Identifying a crystal of suitable longitudinal speed of sound among crystals that contain tellurium

The search covers 14 crystals that contain tellurium and seeks a longitudinal speed of sound of 3.77 km/s, within 0.10 km/s. The longitudinal speed of sound of each candidate is calculated separately with MACE-MPA-0+D3(BJ) in MACE. The table below lists each candidate together with its mean atomic mass, which is known beforehand.

| candidate | structure | mean atomic mass (u) |
|---|---|---|
| Li2TiTeO6 | R3 | 29 |
| ZnCd4TeSe4 | R3m | 96 |
| ZnBeHgTe3 | Cm | 110 |
| Zn2CdTe3 | Cmc2_1 | 104 |
| Zn2Cd2TeSe2S | P3m1 | 84 |
| Zn3In3As2PTe3 | Cm | 92 |
| ZnCdHgTe3 | Cm | 127 |
| Mg3Zn2CdTe6 | P3m1 | 90 |
| BaSrTeO | P4/mmm | 92 |
| ZrSiTe | P4/nmm | 82 |
| HfTeO4 | Cmmm | 62 |
| Zn3Hg3Te5S | P3m1 | 122 |
| Cs2TeI6 | Fm-3m | 128 |
| SnTeO4 | Cmmm | 52 |

Among crystals that contain tellurium, a higher mean atomic mass mostly goes with a smaller value of longitudinal speed of sound, according to earlier results. The search makes use of this.

The search starts with Li2TiTeO6, whose longitudinal speed of sound comes out as 7.49 km/s.

The result lies above the target. The search therefore moves to ZnCd4TeSe4, whose mean atomic mass is higher at 96 u, and obtains 3.32 km/s.

A linear estimate from the last two results puts the target near a mean atomic mass of 89 u. The nearest remaining candidate is Mg3Zn2CdTe6 (90 u), which yields 3.68 km/s.

The crystal therefore meets the requirement, and no further candidate is examined.